### Share of Mo replaced by Ta as a means to set the density of states near the Fermi level of ReMo3 (P4/mmm)

The aim here is to find the share of Mo replaced by Ta that gives ReMo3 (P4/mmm) a density of states near the Fermi level of 0.771 states/eV per atom, within 0.005 states/eV per atom. All runs use PBEsol, in VASP 6.6.1. Values can be obtained at 0, 4.17, 8.33 and 16.67 %, but not in between.

At 4.17 %, the first run gives 0.804 states/eV per atom.
The value is too high. The direction is not yet known. A second run at 16.67 % gives 0.713 states/eV per atom.
By a linear estimate from the last two runs, the target lies at about 8.7 %. The next run is at 8.33 %, the closest setting. It gives 0.774 states/eV per atom.
This meets the target of 0.771 states/eV per atom within the tolerance. The search is complete.